One at a time, 12 films that contain sulfur are calculated with r2SCAN in GPAW 26.7.0 until one gives an electron affinity of 2.488 eV within 0.100 eV.

The table below lists the band gap of each candidate, known from earlier calculations.

| candidate | crystal structure | film | band gap (eV) |
|---|---|---|---|
| CdHgSeS(11-20) | R3m | 6.5 Å | 1.516 |
| MgCdSeS(11-20) | P3m1 | 12.5 Å | 2.376 |
| GeSnSeS(11-20) | R3m | 4.0 Å | 1.358 |
| MgS(10-10) | wurtzite | 10.5 Å | 3.845 |
| Sn2Pb3S5(010) | C2/m | 11.7 Å | 1.494 |
| Cd2SeS(11-20) | R-3m | 7.8 Å | 0.530 |
| CsLuS2(11-20) | R-3m | 6.0 Å | 2.200 |
| SnSeS(110) | Imma | 5.3 Å | 1.264 |
| BeS(10-10) | wurtzite | 8.9 Å | 4.045 |
| ZnCu2GeSe2S2(110) | Pmn2_1 | 10.0 Å | 1.266 |
| RbYS2(11-20) | R-3m | 4.1 Å | 3.490 |
| Ag2S(010) | Cmcm | 10.4 Å | 1.704 |

Among films that contain sulfur, a larger band gap has mostly gone with a smaller electron affinity in earlier results. The choice of candidates follows this trend. The calculation for Ag2S(010) comes first and returns 4.373 eV. A larger band gap is needed, and RbYS2(11-20) (3.490 eV) is calculated next, returning 1.936 eV. Next is MgCdSeS(11-20), whose band gap of 2.376 eV is smaller. Its result is 3.790 eV. Combining the completed calculations with the search criterion places the band gap of the sought crystal between 2.376 eV and 3.490 eV. None of the untested candidates lies within this window. Among the crystals computed so far, RbYS2(11-20) came closest, with 1.936 eV.